### Choosing the share of P replaced by Si for Nb3AsP2 (C2) to reach a set lattice parameter c

This search looks for the share of P replaced by Si that brings the lattice parameter c of Nb3AsP2 (C2) to 7.6189 Å, with a tolerance of 0.0030 Å, using PBE calculations run in Quantum ESPRESSO. Only the settings 0, 8.33, 12.5 and 25 % were available for the runs.

At 12.5 %, the starting point, the result is 7.6021 Å.
The first value is too low. A run at 25 % is needed to establish the direction, and it gives 7.6173 Å.
This is within the tolerance, and the search ends with two runs in total.